## Screening films that contain lead for a chosen ionisation energy

I looked among 16 films that contain lead for an ionisation energy of 6.22 eV, within 0.08 eV. The ionisation energy was calculated for one candidate after another, with r2SCAN in VASP 6.6.1.

The following table shows, for every candidate, the band gap known from earlier calculations.

```
candidate	crystal structure	film	band gap (eV)
Pb3Se2S(11-20)	P-3m1	4.3 Å	1.89
CdPb4Te5(110)	I4/m	21.2 Å	0.70
SnPb4S5(010)	Immm	11.6 Å	1.48
Pb4TeSeS2(100)	C2/m	14.0 Å	1.46
MgPb3S4(10-10)	R-3m	5.8 Å	0.49
PbCl2(010)	Pnma	9.0 Å	4.02
MgPbSe2(11-20)	R-3m	4.1 Å	2.67
MgPb2Te2Se(110)	I4mm	12.6 Å	0.92
TlPbI3(110)	Cmcm	13.1 Å	2.69
PbSbS2Br(100)	C2/m	20.5 Å	0.90
Mg3SnPb2Se6(010)	C2/m	12.4 Å	1.16
SnPbSe2(11-20)	R-3m	4.3 Å	1.51
PbS(11-20)	P6_3mc	6.2 Å	1.43
CdSnPbTe3(11-20)	P3m1	8.8 Å	0.78
Sn2Pb3S5(010)	C2/m	8.8 Å	0.85
Sn4PbSe5(110)	I4/mmm	9.0 Å	0.49
```

I relied on a trend seen in earlier results for films that contain lead: where the band gap is larger, the ionisation energy is mostly higher as well.

The first candidate is PbSbS2Br(100), and its ionisation energy comes out as 5.21 eV.

The result lies below the target, so the next candidate was Pb3Se2S(11-20), with a larger band gap of 1.89 eV. Its result is 4.94 eV.

The rule of thumb failed for Pb3Se2S(11-20), whose result moved away from the target. The band gap is not the only factor, so I went on with the search. Since the result is too low, the next candidate has a larger band gap. I chose PbCl2(010) (4.02 eV), which gives 7.38 eV.

A straight line through the last two results puts the target at a band gap of about 3.01 eV. Of the remaining candidates, TlPbI3(110) comes closest (2.69 eV), and it gives 6.18 eV.

So this is the crystal that the search was meant to find, reached after four runs.